Tuning the mean nearest-neighbour distance of Sr2AlPd2 (Fdd2) by varying the biaxial strain in the (001) plane

Using PET-OMat-S in UPET 0.3.1, we searched for the biaxial strain in the (001) plane at which Sr2AlPd2 (Fdd2) has a mean nearest-neighbour distance of 2.829 Å, within 0.001 Å. Only -1, 0, +1 and +2 % are available as settings for the runs.

Starting at 0 %, we obtain 2.814 Å.
The current result is too low. Because stretching a crystal usually moves its atoms apart, the search moved to +1 %, which gave 2.826 Å.
The value moved toward the target but did not reach it. The next run, at +2 %, gives 2.829 Å.
The target is reached at +2 %, with 2.829 Å. In total we made three runs.